Calculations with PBEsol, performed in VASP 6.6.1, are used to locate the strain along [001] under uniaxial stress at which Ga2HgSe4 (I-4) has a volume per atom of 25.26 Å³, within 0.01 Å³. Within this study, a crystal can be computed at -1.5, -0.75, 0, +0.75 and +1.5 % only.

At 0 %, the starting point, the calculation returns 25.34 Å³.

It is well established that stretching a crystal usually gives it more volume. As the current result was too high, the setting -0.75 % was the sensible next choice, and it returned 25.30 Å³.

A linear estimate from the two most recent results points to roughly -1.50 %. The closest setting that can be used is -1.5 %, and it yields 25.26 Å³.

The value is acceptably close to 25.26 Å³, and no further runs are required.